Which strain along [100] under uniaxial stress gives Ga2SiS (I-42d) a volume per atom of 21.44 Å³, within 0.01 Å³, is determined here by calculations with r2SCAN in the unnamed code. Runs could be performed at -1, 0, +1 and +2 % and at no other settings.

To begin with, a run at 0 % gives 21.52 Å³.

The value so far was too high. Since stretching a crystal usually gives it more volume, the next run moved to -1 %, which gave 21.45 Å³.

That result is within the tolerance, and no further runs were needed.